Candidate by candidate, PBEsol calculations in VASP test 9 crystals that contain oxygen for a volume per atom within 0.300 Å³ of 16.929 Å³.

Below, each candidate appears with its known mean atomic mass.

```
candidate	structure	mean atomic mass (u)
MgSnB2O6	R-3	26.06
LiScZr2O6	C2/m	33.03
TaAgO3	Cmcm	67.36
Sr2TiSnO6	P4/mbm	43.78
Zn2Al3GaO8	Cm	29.24
Gd2SO2	P-3m1	75.71
FeHO2	Cmcm	22.21
NaLaTiSnO6	P4mm	42.45
SiSn3O8	C2	42.68
```

Earlier data on crystals that contain oxygen suggest that the mean atomic mass and the volume per atom rise together: a higher mean atomic mass mostly comes with a larger volume per atom. The choice of candidates follows this.

First up is MgSnB2O6, yielding 9.620 Å³.

To raise the value, we try Gd2SO2, with a mean atomic mass of 75.71 u, which is higher. It returns 16.673 Å³.

Gd2SO2 meets the target with 16.673 Å³, after two runs.